The target was a mean nearest-neighbour distance of 2.172 Å for SrTaNO2 (I4/mcm), with a tolerance of 0.003 Å, and the setting to find was the biaxial strain in the (001) plane. All runs used PET-MAD-S 1.6 in UPET 0.3.1. I was limited to runs at -2.4, -1.2, 0, +1.2 and +2.4 %, so no intermediate settings were tried.

The first run, at -1.2 %, gave 2.132 Å.

Since stretching a crystal usually moves its atoms apart and the current value was too low, the next run went to +1.2 %. That run gave 2.160 Å.

The last two runs, joined by a straight line, pointed to about +2.2 %. The closest setting I could use was +2.4 %, and it gave 2.171 Å.

The result was within the tolerance, which ended the search after three runs.